For HfN (rock salt), I determine with LDA calculations in the unnamed plane-wave code the biaxial strain in the plane normal to [001] at which the volume per atom comes to 11.51 Å³ within 0.04 Å³. Only the settings -3, -2, -0.5, 0, +0.5, +1, +1.5, +2, +2.5 and +3 % could be computed, so the answer has to be chosen from among them.

At 0 %, the first calculation yields 11.15 Å³.

At this point my result was too low. It is known that stretching a crystal usually gives it more volume, so the next setting I chose was +2 %, and it yielded 11.53 Å³.

This is close enough to 11.51 Å³ to meet the tolerance, and I stopped there.

By interpolation between the runs, a value of exactly 11.51 Å³ corresponds to roughly +1.895 %.